For Ga2SbAs (P-4m2), the pressure is sought at which the density equals 5.49 g/cm³, within 0.01 g/cm³. Calculations with PBE+D4, carried out in CP2K 2026.2, provide the answer. Only the settings 0, 0.5, 1 and 2 GPa are accessible to calculation.

The first run, at 0 GPa, gives 5.40 g/cm³.

The next run uses 0.5 GPa and gives 5.45 g/cm³. This setting was chosen because the value so far was too low, and pressure raises the density.

A linear estimate from the last two results places the target near 0.90 GPa. The run is therefore made at 1 GPa, the closest setting available, and yields 5.49 g/cm³.

This result agrees with the target of 5.49 g/cm³ within the tolerance, and the search ends after three runs.